# Which of the films that contain phosphorus reaches the target work function

The target is a work function of 4.87 eV, within 0.10 eV, among 11 films that contain phosphorus. We evaluate the candidates singly with PBEsol in GPAW 26.7.0.

Previous calculations supply the mean nearest-neighbour distance for each candidate, listed here.

```
candidate       crystal structure                     film  mean nearest-neighbour distance (Å)
Co4AsP3(001)                    –  11 Å, As at the surface                               2.1934
LaCo2P2(101)               I4/mmm                    7.1 Å                               2.3126
BaZrPI(11-20)                 R3m                    4.1 Å                               2.7505
TaAsP(100)                   C2/m                    8.0 Å                               2.5025
Ba2P(10-11)                  R-3m                    7.8 Å                               3.0389
InBP2(11-20)                 P3m1                    5.4 Å                               2.0831
MnP(100)                     Pnma                    7.7 Å                               2.2642
AlIn4SbP4(100)                I-4                    4.7 Å                               2.4913
ZrCuSiP(100)               P4/nmm                    7.1 Å                               2.4179
TaNbAsP(010)                   Cm                    5.1 Å                               2.4702
MoP4(001)                    C2/c                    5.4 Å                               2.2132
```

Among films that contain phosphorus, a larger mean nearest-neighbour distance mostly goes with a smaller work function, according to earlier results. The search uses this to pick the next candidate.

1. We begin with ZrCuSiP(100), which gives 4.74 eV.
2. Too low. The next candidate, LaCo2P2(101), has a smaller mean nearest-neighbour distance (2.3126 Å) and yields 4.26 eV.
3. LaCo2P2(101) breaks the rule of thumb, since its result moves away from the target. Other factors besides the mean nearest-neighbour distance matter, so the search continues. Since the value lies below the target, we choose a smaller mean nearest-neighbour distance and calculate Co4AsP3(001) (2.1934 Å), which gives 4.85 eV.

With this result the search finds its crystal and stops after three runs.